## Pressure as a means to set the maximum zone-centre phonon frequency without LO shift of ZrRu (CsCl type)

Using VASP with PBEsol, we search for the pressure that brings the maximum zone-centre phonon frequency without LO shift of ZrRu (CsCl type) to 228 cm⁻¹ within 2 cm⁻¹. The accessible settings are restricted to 0, 5, 10 and 20 GPa.

The run at 0 GPa returns 192 cm⁻¹. An end setting was tried first, and its result fell below the target. Settings on one side are left, so 10 GPa is run next, yielding 211 cm⁻¹.

The last two results, joined by a straight line, meet the target near 18.9 GPa. At 20 GPa, the closest available setting, the value is 228 cm⁻¹. With this result within tolerance, the search for 228 cm⁻¹ ends.